The aim is to find, among 11 crystals of three elements, one with a mean nearest-neighbour distance of 2.4631 Å within 0.0400 Å. Candidates are calculated one after the other with MACE-MPA-0 in MACE. The mean atomic mass of each candidate is already known and is listed below.

| candidate | structure | mean atomic mass (u) |
|---|---|---|
| YCo4Si | P-6m2 | 58.8 |
| Mg2CdO3 | P3m1 | 34.8 |
| Ta2W2Mo | Fmm2 | 165.1 |
| ZnIn2Se4 | I-4 | 87.3 |
| Mg3Zn2O5 | I4/mmm | 28.4 |
| Li2AgBi | F-43m | 82.7 |
| ZrTiC2 | R-3m | 40.8 |
| AlB2N3 | I-4m2 | 15.1 |
| Ti4CN | I-4m2 | 36.2 |
| Al3InO6 | C2/m | 29.2 |
| Pb2SeS | Imma | 131.4 |

Earlier results for crystals of three elements show that those with a higher mean atomic mass mostly have a larger mean nearest-neighbour distance. This trend guides the choice of candidates. The first candidate is Mg3Zn2O5, with a mean nearest-neighbour distance of 2.1256 Å. Being below the target, this calls for a higher mean atomic mass. YCo4Si, at 58.8 u, gives 2.4542 Å. This result lies within the tolerance, so this crystal is the one looked for.